**Screening crystals that contain selenium to match a target volume per atom**

Which of 12 crystals that contain selenium had a volume per atom of 23.3 Å³, within 0.6 Å³? To find out, we calculated the volume per atom of one candidate at a time, using PBE+U in the unnamed code.

Before starting, we collected the known mean atomic mass of each candidate in a table.

```
candidate,mean atomic mass (u)
NdSe (rock salt),111.61
Cu2TeSe (P-6m2),83.42
ZnSe (zinc blende),72.18
Mg7ZnSe8 (Cmmm),54.21
WMo2Se9 (P-3m1),90.54
Zn4Te3Se (P-43m),90.41
Cu2SeO (P-6m2),55.52
Zn2TeSe (P-4m2),84.33
Zn4TeSe3 (P-43m),78.25
Cu2SeS (P-6m2),59.53
GaCuSe2 (I-42d),72.80
Li2ZnSeO (P4/mmm),34.85
```

Our choice was guided by earlier results for crystals that contain selenium. In those, a higher mean atomic mass had mostly come with a larger volume per atom. The search started with Zn4Te3Se. The calculation gave 28.2 Å³. The result was above the target. We therefore picked ZnSe, with a lower mean atomic mass of 72.18 u, and got 23.8 Å³. Its result fell within the tolerance of the target, and we ended the search after two runs.